Among 12 crystals that contain calcium, we look for one whose band gap comes to 1.96 eV within 0.20 eV, calculating the band gap with r2SCAN in GPAW for one candidate after another. All structures had first been relaxed with PBEsol, and the present calculations were carried out on these relaxed structures.

The candidates are listed below together with their mean atomic mass, which is known already.

```
candidate  structure  mean atomic mass (u)
Ca3Au           Pnma                 79.30
CaNi2As2      I4/mmm                 61.46
CaHfO2F2         R3m                 48.09
CaMoO4      I4_1/amd                 33.34
CaCrO4      I4_1/amd                 26.01
CaIn2       P6_3/mmc                 89.91
CaS        rock salt                 36.07
KCaZrNbO6      F-43m                 35.93
Ca3ReH7     P6_3/mmc                 28.50
CaGaGeH         P3m1                 45.86
Ca2TiGeO6     P4/mmm                 29.66
CaPd       CsCl type                 73.25
```

Earlier results for crystals that contain calcium show that those with a higher mean atomic mass mostly have a smaller band gap. This guides the choice among the candidates.

For the first candidate, CaNi2As2, the band gap is found to be 0.00 eV. The value is below the target, and the next candidate is therefore KCaZrNbO6, whose mean atomic mass of 35.93 u is lower. Its result is 2.89 eV. On a linear estimate from the last two results, the target corresponds to a mean atomic mass of roughly 44.15 u. The closest remaining candidate is CaGaGeH, at 45.86 u, which yields 0.67 eV. A straight line through the last two results puts the target at a mean atomic mass of about 40.09 u. Of the candidates left, CaS comes nearest, with 36.07 u, and it gives 2.76 eV. Taken together, the results so far and the rule that guided the search place the wanted crystal at a mean atomic mass between 36.07 u and 45.86 u. None of the candidates not yet computed falls within that interval, so the search ends here without a match. The closest result was that of CaS, at 2.76 eV.